**Tuning the uniaxial stress of ZrHf3N2 (Amm2) by strain along [001] under uniaxial stress**

For ZrHf3N2 (Amm2), the strain along [001] under uniaxial stress is varied until the uniaxial stress comes within 0.700 GPa of -4.116 GPa, with each setting calculated in UPET 0.3.1 at the PET-MAD-S 1.6 level. Runs are possible at the following settings only: -2.4, -1.2, +1.2 and +2.4 %.

The first run is made at -2.4 % and gives -7.834 GPa. The value obtained so far is too low. Since more stretching needs more tensile stress, the next run is made with +1.2 %, which gives 3.411 GPa.

From a linear estimate based on the last two results, the target is expected near -1.2 %. The closest setting that can be used is -1.2 %, where -3.651 GPa is obtained. The search therefore ends, the target of -4.116 GPa having been reached within the tolerance after three runs.

The runs described in this section are collected below in the sequence in which they were made.

| strain (%) | uniaxial stress (GPa) |
|---|---|
| -2.4 | -7.834 |
| 1.2 | 3.411 |
| -1.2 | -3.651 |